Calculations with HSE03 in VASP are used to find the strain along the line at right angles to a shortest lattice vector under uniaxial stress at which SnAsSe3 (single layer) has an ionisation energy of 5.391 eV, within 0.005 eV. All structures had previously been relaxed using PBEsol. Runs are possible only at the following settings: 0, +1.2, +2.4 and +4.8 %.

A first run is made at 0 % and gives 5.380 eV. +1.2 % was chosen next and gave 5.392 eV. It was selected because the first run, made at an extreme setting, gave a value that was too low, which leaves only the settings on one side. The target of 5.391 eV is thereby met within the tolerance. No further runs are needed. Interpolation between the runs places exactly 5.391 eV at about +1.10 %.